We want the uniaxial strain along x at which the energy above the undeformed crystal of AgInTe2 (chalcopyrite) reaches 2.7 meV/atom, within 0.2 meV/atom, and we find it with PBE calculations in the unnamed code. We can only run calculations at +0.75, +1.5, +2.25 and +3 %, so those are the settings we have to work with.

At +1.5 %, our first calculation gives 1.1 meV/atom.

Right now we are too low. Here the physics helps: the energy rises as the crystal is deformed further. That points us to +2.25 %, which gives 2.6 meV/atom. The run at +2.25 % gives 2.6 meV/atom, and that meets the target.